Which pressure brings the density of Co3RuSi8 (R-3m) to 5.48 g/cm³, give or take 0.01 g/cm³? Runs with r2SCAN in VASP settle it. The available runs cover 0, 2, 4, 6 and 8 GPa and nothing in between.

The search opens at 0 GPa, where the result is 5.32 g/cm³. It is known that pressure raises the density. With the current value too low, the search moves to 2 GPa and obtains 5.37 g/cm³. A straight line through the last two runs reaches the target at about 6.4 GPa. The nearest available setting is 6 GPa, which gives 5.48 g/cm³. With the target reached within the tolerance, no further runs are needed. In total the search took three runs.